A target density of states near the Fermi level among crystals of space group Pmm2 that contain platinum

Among 11 crystals of space group Pmm2 that contain platinum, one with a density of states near the Fermi level of 1.15 states/eV per atom is sought, within 0.04 states/eV per atom. The density of states near the Fermi level comes from PBE runs in VASP, one candidate after the other.

Known values of the volume per atom, from earlier calculations:

```
candidate,volume per atom (Å³)
InAuPdPt,17.2
KLaPt2Sb2,27.1
NiCu2Pt,12.7
MnCoPd3Pt3,14.8
Ta5NbPtIr,17.3
CoPtSiGe,13.9
MnNi4PdPt2,13.1
MnCoNi4Pt2,12.5
KYPt2Bi2,26.2
CoNi3PdPt3,13.4
CuAuPtRu,15.0
```

The choice is guided by earlier results for crystals of space group Pmm2 that contain platinum: where the volume per atom is larger, the density of states near the Fermi level is mostly lower. The first candidate is NiCu2Pt, with a density of states near the Fermi level of 0.99 states/eV per atom. That is too low, so the next candidate has a smaller volume per atom: MnCoNi4Pt2, at 12.5 Å³. It gives 1.14 states/eV per atom. That matches 1.15 states/eV per atom within the tolerance. The search stops after two runs.